**Which pressure gives Ti2AlC (P6_3/mmc) the wanted lattice parameter c**

This entry records a search over pressure for Ti2AlC (P6_3/mmc). The target is a lattice parameter c of 13.44 Å, within 0.02 Å, and each run is a PBE calculation in GPAW 26.7.0. The available runs cover 0, 5, 10 and 15 GPa and nothing in between.

I start at 0 GPa and get 13.74 Å. With the value too high, I used what is known from physics: pressure usually shortens the lattice parameters. That pointed me to 5 GPa, and the run gave 13.57 Å. From a straight line through the last two runs I expect the target near 8.8 GPa, so I go to 10 GPa, the closest available. The result is 13.43 Å. That is within the tolerance, so I ended the search here after three runs.